Screening sheets that contain sulfur for a target electron affinity

Among 14 sheets that contain sulfur, which reaches an electron affinity of 5.235 eV to within 0.100 eV? CP2K calculations with optB88-vdW, one candidate at a time, will tell.

For every candidate, the band gap is already available from previous calculations and is listed below.

```json
[
  {"candidate": "InS", "form": "turned 180°, S over In", "band gap (eV)": 1.17},
  {"candidate": "MoS2", "form": "3 layers", "band gap (eV)": 1.08},
  {"candidate": "ZrHfSnS6", "form": "single layer", "band gap (eV)": 1.05},
  {"candidate": "CdSnAs2S6", "form": "single layer", "band gap (eV)": 1.14},
  {"candidate": "W3Se4S2", "form": "single layer", "band gap (eV)": 1.63},
  {"candidate": "BiSb3S6", "form": "single layer", "band gap (eV)": 0.89},
  {"candidate": "GeSnS4", "form": "single layer", "band gap (eV)": 0.94},
  {"candidate": "WMoS4", "form": "single layer", "band gap (eV)": 1.71},
  {"candidate": "Pb2SeS", "form": "single layer", "band gap (eV)": 1.55},
  {"candidate": "Zr2PtSnS8", "form": "2 layers", "band gap (eV)": 1.04},
  {"candidate": "CdSnP2S6", "form": "single layer", "band gap (eV)": 2.05},
  {"candidate": "Pb8Se5S3", "form": "single layer", "band gap (eV)": 1.51},
  {"candidate": "PtSeS", "form": "4 layers", "band gap (eV)": 0.33},
  {"candidate": "HfS2", "form": "2 layers", "band gap (eV)": 1.33}
]
```

Earlier results for sheets that contain sulfur show that those with a larger band gap mostly have a smaller electron affinity. This guides the choice of candidates. The calculation for Pb2SeS, the first candidate, yields 3.062 eV. Too low, so next comes a crystal with a smaller band gap: PtSeS, at 0.33 eV. It gives 5.219 eV. This crystal matches the target value 5.235 eV, so the search stops after two runs.